# Finding the strain along [111] under uniaxial stress that gives Li3Ga (Fm-3m) the transverse strain I want

The question is at which strain along [111] under uniaxial stress the transverse strain of Li3Ga (Fm-3m) reaches -0.06 %, within 0.01 %, and PBE calculations in VASP 6.6.1 are used to find it. The calculations can only be done at -1, -0.5, +0.5 and +1 %, not at values in between.

The search begins at -1 %, which gives 0.11 %.

The value so far is too high, and since a crystal that is stretched in one direction usually shrinks across it, the next setting to try is +0.5 %, which gives -0.06 %. That falls within the tolerance, so no further runs are needed.